Calculations with PET-OMAD-S in UPET 0.3.1, one candidate at a time, are used to find which of 12 crystals of space group Fm-3m has a mean nearest-neighbour distance of 2.467 Å, within 0.040 Å. For each candidate, the mean atomic mass is known in advance. It is listed here.

```
candidate,mean atomic mass (u)
Nb3V,82.4
CaMoPb2O6,64.6
Nb3Ag,96.6
In3Au,135.4
Cs2TaNbS6,73.2
BiF3,66.5
ZrB12,17.0
Ba2ZnTeO6,56.4
Sr2OsH6,41.3
Cu3Au,96.9
ScPb2SbS6,77.3
Rb2InCuCl6,56.2
```

Among crystals of space group Fm-3m, a higher mean atomic mass mostly goes with a larger mean nearest-neighbour distance, according to earlier results. This helps us choose the next candidate.

For the first candidate, ScPb2SbS6, we obtain a mean nearest-neighbour distance of 2.642 Å. The result is above the target. The next candidate should have a lower mean atomic mass, so we take CaMoPb2O6 (64.6 u) and obtain 2.142 Å. The linear estimate from the last two results is a mean atomic mass of about 72.9 u. We take Cs2TaNbS6, whose mean atomic mass of 73.2 u is nearest, and obtain 2.626 Å. From a straight line through the last two results we estimate a mean atomic mass of 70.4 u. The nearest candidate left is BiF3, with 66.5 u, giving 2.466 Å. The result fits the target of 2.467 Å, so this is the crystal we wanted. In all, the search took four runs.